**Finding the biaxial strain in the (001) plane at which Ga4BiAs3 (Pmm2) reaches a target in-plane stress**

For Ga4BiAs3 (Pmm2), an in-plane stress of -0.75 GPa is wanted, within 0.10 GPa. The biaxial strain in the (001) plane that gives it is found from PBEsol calculations in VASP. Calculations can be carried out at -1.5, -0.75, +0.75 and +1.5 %, and at no other settings.

The starting point is +1.5 %. There, 1.36 GPa is found. The present value is too high. The side to search is set by a known relation: more stretching needs more tensile stress. Accordingly -0.75 % is used. It yields -0.74 GPa. The result is close enough to -0.75 GPa, and the search is complete.